We wanted to find the biaxial strain in the (0001) plane at which Hf2Ti2NbC5 (R3m) had a strain normal to the plane of 0.82 %, give or take 0.08 %. For that we ran PBE in VASP 6.6.1. Only the settings -1.5, -0.75, +0.75 and +1.5 % are admissible for the calculations.

The first run, at +1.5 %, gave -0.82 %. Since a crystal that is stretched in a plane usually gets thinner across it, and our value was too low, we went to -0.75 % next. It came out at 0.41 %. From the last two runs, a linear estimate gave about -1.50 %. We could not run exactly there, so we took -1.5 % and got 0.83 %. With 0.83 % at -1.5 %, the target was met. That took three runs in total.